# Searching among crystals that contain aluminium for a chosen band gap

We want to find, among 11 crystals that contain aluminium, one whose band gap is 3.63 eV to within 0.10 eV. Each candidate is calculated in turn with HSE06@PBE in GPAW 26.7.0. The crystal structures had been relaxed beforehand with PBEsol.

For each candidate, the mean atomic mass is known in advance, as listed here.

| candidate | structure | mean atomic mass (u) |
|---|---|---|
| Al5Sb3AsP | Cm | 60.6 |
| Al2Ga2CO4 | Cc | 29.9 |
| Al2In2AsP3 | Pm | 56.4 |
| Al3Ga2InP6 | Pm | 43.4 |
| AlIn2N3 | I-4m2 | 49.8 |
| Al5InAg6O12 | P-31m | 45.4 |
| Ga3AlN4 | Pmm2 | 36.5 |
| MgZnAl4Se8 | F-43m | 59.2 |
| Mg3Al2N4 | C2/c | 20.3 |
| Y2AlInN4 | Pmm2 | 47.0 |
| GaAl3N4 | Pm | 25.8 |

Earlier results help here. Among crystals that contain aluminium, those whose mean atomic mass is higher mostly have a band gap that is smaller, and this guides the choice. The search opens with Y2AlInN4, whose band gap is 2.50 eV. The value lies below the target, so the next candidate should have a lower mean atomic mass. We choose Ga3AlN4 (36.5 u) and obtain 3.58 eV. This is the crystal that was sought, so the search ends here.